**A target mean nearest-neighbour distance among crystals that contain hafnium**

Which of 13 crystals that contain hafnium has a mean nearest-neighbour distance of 2.6442 Å, within 0.0200 Å? We calculate the mean nearest-neighbour distance for one candidate at a time with SevenNet-l3i5 in SevenNet. The table below lists the known mean atomic mass of each candidate.

| candidate | structure | mean atomic mass (u) |
|---|---|---|
| ZrHfNb2WN5 | Imm2 | 70.94 |
| HfTa2W2C5 | Imm2 | 96.81 |
| ZrHfW4 | F-43m | 167.51 |
| Y2Hf2O7 | Fd-3m | 58.80 |
| Hf2NiPtSi4 | Pm | 90.39 |
| ZrHfCN | P4/mmm | 73.93 |
| Zr3HfO8 | P-43m | 48.35 |
| MgHfAl2O6 | Imm2 | 35.28 |
| ZrHf2C3 | Cmcm | 80.71 |
| HfCoAs | half-Heusler | 104.12 |
| Sr2ZrHfO6 | Fm-3m | 54.09 |
| Sr2ZrHfO6 | Pmm2 | 54.09 |
| Hf2VRe3 | P6_3/mmc | 161.09 |

For crystals that contain hafnium, earlier results suggest that the mean nearest-neighbour distance is mostly larger where the mean atomic mass is higher. We let this guide the search. ZrHfNb2WN5 goes first, with a mean nearest-neighbour distance of 2.1961 Å. Since this falls short, the next candidate should have a higher mean atomic mass. We take Hf2VRe3, with 161.09 u, and get 2.7195 Å. Too high, so we move to a lower mean atomic mass and try HfCoAs (104.12 u). Its result is 2.5827 Å. No untried candidate has a mean atomic mass between 104.12 u and 161.09 u, which is where the results so far and the search rule place the wanted crystal. The search therefore closes here, after three runs, with HfCoAs's 2.5827 Å as the closest result.